**Screening crystals that contain bromine for a target formation energy**

This search looks for a crystal with a formation energy of −2.294 eV/atom, within 0.040 eV/atom, among 12 crystals that contain bromine. Each candidate is calculated separately with PBEsol as implemented in GPAW 26.7.0. For each candidate, the volume per atom from earlier calculations is given in the following table.

| candidate | structure | volume per atom (Å³) |
|---|---|---|
| Cs2TeBr3Cl3 | R3m | 33.68 |
| CsGeI2Br | Pmmm | 37.61 |
| SrPBr | I4mm | 30.24 |
| Rb2AgBiBr6 | P4/mmm | 35.68 |
| Cs2CdSnBr2Cl4 | I4/mmm | 32.25 |
| Cs2Ba2BrCl5 | Cmmm | 42.88 |
| ZnHgAsBr | R3m | 28.95 |
| Cs2SnPbBrCl5 | I4mm | 35.29 |
| CsKGe2Br6 | Pm | 34.53 |
| Cs4Au4I3Br9 | Amm2 | 34.81 |
| Cs2LiAsBr6 | P4/mmm | 31.46 |
| Ag2BrCl | P3m1 | 27.24 |

Within crystals that contain bromine, earlier results associate a larger volume per atom mostly with a lower formation energy, which guides the choice.

Starting with Cs2SnPbBrCl5, the calculated formation energy is −1.506 eV/atom.

Since the value exceeds the target, the search moves to a larger volume per atom and takes Cs2Ba2BrCl5 (42.88 Å³). Its result is −2.285 eV/atom.

The result agrees with the target of −2.294 eV/atom within the tolerance, and this crystal is therefore the one that was sought.